At which biaxial strain in the (0001) plane does ZnCdTe2 (P3m1) reach an in-plane stress of −0.4 GPa, within 0.1 GPa? Runs with PET-MAD-S 1.6 in UPET answer this. Runs are possible only at -1, -0.5, +0.5 and +1 %.

First run at −1 % gives −0.8 GPa.

As more stretching needs more tensile stress, a value that is too low calls for a step toward +0.5 %. That run gives 0.4 GPa.

Drawing a line through the last two results gives about −0.50 %. At −0.5 % the result is −0.4 GPa.

The target is met within tolerance after three runs. No further runs.